The question is which of 10 crystals of space group Amm2 has a band gap of 1.70 eV within 0.10 eV. To answer it, we calculate the band gap with r2SCAN in VASP 6.6.1, taking the candidates one by one. The table below gives the formation energy of every candidate, taken from earlier calculations.

| candidate | formation energy (eV/atom) |
|---|---|
| Ru2W3Mo | 0.201 |
| RbScHf2O6 | -3.427 |
| ZnCd3Te4 | -0.552 |
| Ga3InSb4 | -0.215 |
| Ta3B2C | -0.403 |
| Si7Ge | 0.005 |
| ScCuSn2O6 | -1.760 |
| MgGeSnO5 | -2.087 |
| Lu3In2Pt3Sn | -1.117 |
| AlAgSe2 | -0.588 |

Our choice is guided by earlier results for crystals of space group Amm2, in which a higher formation energy mostly went along with a smaller band gap.

1. The first candidate is Ru2W3Mo, and the calculation gives a band gap of 0.00 eV.
2. Since the value is too low, the search turns to a lower formation energy, choosing Lu3In2Pt3Sn (-1.117 eV/atom). It gives 0.00 eV.
3. As the last result is too low, we pick MgGeSnO5, whose formation energy of -2.087 eV/atom is lower, and find 2.58 eV.
4. If we draw a straight line through the last two results, the target falls at a formation energy of roughly -1.756 eV/atom. The closest remaining candidate is ScCuSn2O6, at -1.760 eV/atom, which yields 0.43 eV.

At this point the search can go no further. The rule we have followed, together with what the calculations have shown, puts the formation energy of the wanted crystal somewhere between -2.087 eV/atom and -1.760 eV/atom, yet none of the remaining candidates lies there. Of everything computed in the four runs, the value for MgGeSnO5 came closest, at 2.58 eV.